Worked exercise: searching crystals that contain nitrogen for a given mean nearest-neighbour distance

Which of 12 crystals that contain nitrogen has a mean nearest-neighbour distance of 2.071 Å, within 0.020 Å? The mean nearest-neighbour distance is calculated with SevenNet-0 in SevenNet, one candidate at a time.

The mean atomic mass is already known for every candidate, as listed below.

\begin{tabular}{lrr}
\hline
candidate & structure & mean atomic mass (u) \\
\hline
Zr6C5N & P-3m1 & 51.78 \\
YAl4GaN6 & P3m1 & 29.22 \\
ZrW2MoN4 & P2/m & 76.36 \\
HfTi2N3 & R32 & 52.71 \\
TiTaCN & P-6m2 & 63.71 \\
Hf2GeN4 & R3m & 69.38 \\
VN & WC type & 32.47 \\
YGa4N5 & R-3m & 43.78 \\
Si3Sn3N8 & C2 & 39.46 \\
Zr3HfN4 & Cmmm & 63.52 \\
HfTiN2 & Cm & 63.59 \\
La2AsN & P4/mmm & 91.69 \\
\hline
\end{tabular}

For crystals that contain nitrogen, earlier results suggest that the mean nearest-neighbour distance tends to be larger when the mean atomic mass is higher. We let this guide the search.

1. We start with ZrW2MoN4. The calculation gives 2.191 Å.
2. Since the value is too high, we look for a lower mean atomic mass. TiTaCN, at 63.71 u, gives 2.195 Å.
3. This goes against our rule of thumb: TiTaCN lies further from the target. Clearly the mean atomic mass does not decide everything, and the search goes on. We are above the target, so we move to HfTi2N3, with a lower mean atomic mass of 52.71 u. Its result is 2.151 Å.
4. The linear estimate from the last two results is a mean atomic mass of about 32.71 u. We take VN, whose mean atomic mass of 32.47 u is nearest, and obtain 2.064 Å.

Since this crystal meets the target, the search is finished after four runs.